Using LDA in CP2K 2026.2, we calculate the ionisation energy of 15 films with (100) faces one at a time until one lies within 0.200 eV of 5.976 eV. Before the calculations, each structure was relaxed using PBE.

The following table gives the band gap of the candidates, taken from earlier calculations.

```
candidate         crystal structure    film  band gap (eV)
Ga2In3As4P(100)                Imm2   6.3 Å          0.328
Na3AsSe4(100)               P-42_1c  18.6 Å          0.544
LaAlO3(100)                  I4/mcm   5.4 Å          3.566
YZnAsO(100)                  P4/nmm   4.0 Å          0.941
Sc2GeTe3Se(100)                Imm2  11.6 Å          0.618
Al3Ga2InSb6(100)                 C2   6.7 Å          0.369
Sc4Se2SO3(100)                   C2   4.4 Å          1.583
CO2(100)                   P4_12_12   6.1 Å          4.895
Ga2SeS2(100)                   Imm2   7.5 Å          2.023
Al2GaIn2Sb5(100)               Imm2   6.8 Å          0.267
Al3Ga2As2P3(100)               Imm2   5.9 Å          0.395
ScInO3(100)                    C2/m  11.5 Å          2.241
TiGeO4(100)                    Cmmm  13.0 Å          1.435
KLaTi2O6(100)                 I-42m   5.5 Å          2.925
MgZnF4(100)                 P-42_1m   9.5 Å          4.302
```

The search is guided by earlier results for films with (100) faces: where the band gap is larger, the ionisation energy is mostly higher too.

Starting with Na3AsSe4(100), we get 5.569 eV. We need a higher value and therefore a larger band gap. The next candidate, YZnAsO(100) (0.941 eV), yields 4.457 eV. The rule of thumb fails for YZnAsO(100), whose result moved away from the target. Since the band gap is not the only factor, we keep searching. Since the value is below the target, the next choice is Ga2SeS2(100), whose band gap is larger at 2.023 eV. The result is 6.101 eV. This crystal is the one that was looked for, and the search ends.